Among 14 crystals that contain aluminium, we look for one with a band gap of 1.55 eV, to within 0.10 eV. Candidates are calculated one after another with AM05 in Quantum ESPRESSO 7.5. All calculations start from structures that had been relaxed with r2SCAN.

Each candidate comes with its mean atomic mass, which is already known:

```
candidate          mean atomic mass (u)
AlGa2N3 (R3)                      34.74
CaAlPO (P6_3mc)                   28.51
Al3In2As3P2 (R3m)                 59.73
AlGa4Sb3N2 (R3m)                  69.92
TiAl2PbO6 (I-42m)                 40.50
CsKAl2F8 (P-4m2)                  31.50
InAlN2 (Pna2_1)                   42.45
AlGa4As3N2 (R3m)                  55.87
InAlSb2 (P3m1)                    96.33
Al2InAs3 (P3m1)                   65.59
Al10WMo (P312)                    45.80
Mn4AlInB4 (Cmmm)                  40.48
Al3Ga2As3P2 (R3m)                 50.71
ZrHf2AlN (Cmc2_1)                 97.84
```

The choice of candidate rests on a trend from earlier results for crystals that contain aluminium. Those with a higher mean atomic mass mostly show a smaller band gap. First comes ZrHf2AlN, whose band gap is 0.00 eV. The result is too low. With a lower mean atomic mass of 69.92 u, AlGa4Sb3N2 is next and gives 0.00 eV. Below the target: the next choice is Al3Ga2As3P2, with a lower mean atomic mass of 50.71 u, giving 1.25 eV. The linear estimate from the last two results places the target near a mean atomic mass of 46.10 u. The closest candidate left is Al10WMo (45.80 u), which yields 0.00 eV. Against the rule of thumb, Al10WMo moved the value away from the target. The mean atomic mass alone does not decide the outcome. Because the result is too low, we move to a lower mean atomic mass and choose CsKAl2F8 (31.50 u). Its result is 6.78 eV. A straight line through the last two points reaches the target at a mean atomic mass near 42.53 u. Closest among the rest is InAlN2, with 42.45 u, giving 1.55 eV. This is the crystal sought. It was found after six runs.